**A search of films with (100) faces for a target work function**

The task is to find, among 15 films with (100) faces, a crystal whose work function is 5.08 eV, allowing a deviation of 0.03 eV. We calculate the candidates one after another with rev-vdW-DF2 in CP2K 2026.2.

Before we begin, it is helpful to see the mean nearest-neighbour distance of each candidate. The values in the table come from earlier calculations.

\begin{tabular}{lrrr}
\hline
candidate & crystal structure & film & mean nearest-neighbour distance (Å) \\
\hline
NbWSi2Ge2(100) & – & 12 Å, Ge at the surface & 2.6292 \\
Pt2Ge3Pb(100) & – & 12 Å, Pb at the surface & 2.5629 \\
YSc2In2N5(100) & C2/m & 9.5 Å & 2.2015 \\
TaWSi2Ge2(100) & – & 8 Å, Ge at the surface & 2.6119 \\
Hf2Ta3(100) & C2/m & 6.9 Å & 2.7664 \\
AlPt2Ge3(100) & – & 12 Å, Al at the surface & 2.4839 \\
PdSn(100) & Pnma & 12.3 Å & 2.7295 \\
AlSn2P3(100) & – & 12 Å, Al at the surface & 2.4928 \\
SnP(100) & – & 12 Å, Sn at the surface & 2.6274 \\
Al2InAg3(100) & – & 7 Å, Al at the surface & 2.8829 \\
InAg(100) & – & 7 Å, In at the surface & 2.9569 \\
WP2(100) & C2/m & 7.4 Å & 2.4383 \\
Hf2Ge2SbP(100) & – & 8 Å, P at the surface & 2.6838 \\
Nb3V2W3Si6Ge4(100) & – & 12 Å, V at the surface & 2.6311 \\
Hf2Ge2BiSb(100) & – & 8 Å, Bi at the surface & 2.8043 \\
\hline
\end{tabular}

To choose among the candidates, we can draw on earlier results for films with (100) faces. In these, crystals with a larger mean nearest-neighbour distance mostly have a smaller work function. A first calculation is made for NbWSi2Ge2(100). The result is 4.65 eV. The result falls short of the target. Following the rule of thumb, we move to a smaller mean nearest-neighbour distance and calculate WP2(100), whose mean nearest-neighbour distance is 2.4383 Å. The result is 5.06 eV. This crystal meets the target within the tolerance, which concludes the search.